## Screening crystals of space group P-3m1 for a target density

We sought, among 16 crystals of space group P-3m1, a crystal with a density of 3.52 g/cm³ to within 0.20 g/cm³. Candidates were calculated one after another with PBE+D3(BJ) using VASP 6.6.1. The known values of the mean atomic mass for the candidates are given in the following table.

```
candidate   mean atomic mass (u)
Ga4SnTe7                  107.57
LiHgB2C2                   42.20
GaSbCl                     75.64
ZrNbSe4                    83.34
Al2SnPbO6                  47.59
Al2S3                      30.03
Mg3H4Se5                   39.32
ScB2As3                    48.56
Al2GaInSe6                 71.23
Al2CdSnO6                  38.11
HfTiTe4                   122.79
NbSn3S8                    58.79
NbSnTe4                   120.34
HfPtSe2S2                  99.27
CaB2I8                     97.90
K3BrCl2                    44.68
```

Earlier results for crystals of space group P-3m1 show that those with a higher mean atomic mass mostly have a higher density. This trend was used to guide the choice among the candidates. The search started with HfPtSe2S2, whose density comes out as 7.96 g/cm³. With the value above the target, the search moved to Al2S3, a crystal with a lower mean atomic mass (30.03 u), which gives 2.75 g/cm³. A straight line through the two most recent results meets the target at a mean atomic mass near 40.26 u. The nearest remaining candidate, Mg3H4Se5 with 39.32 u, gives 3.62 g/cm³. With the tolerance met, this crystal is identified as the one sought.